# Tuning the density of WC (P-6m2) through the pressure

This search seeks the pressure for which the density of WC (P-6m2) equals 15.65 g/cm³ within 0.01 g/cm³. All runs are r2SCAN calculations in the unnamed code. Only the settings -2, -1, 0, 0.3, 0.7, 1.5, 3, 5, 7.5 and 10 GPa are available for calculation.

The search starts at 7.5 GPa, which gives 15.89 g/cm³. The search has so far given a value that is too high. We used the fact that pressure raises the density to choose the next setting. That setting is 0.3 GPa. The result is 15.62 g/cm³. The runs at 0.3 GPa and 7.5 GPa lie on either side of the target. The next run, at 3 GPa, gives 15.72 g/cm³. A linear estimate from the last two runs places the target near 1.11 GPa. The run at 1.5 GPa, the nearest available setting, gives 15.66 g/cm³. The deviation from 15.65 g/cm³ is within the tolerance. In total, the search took four runs.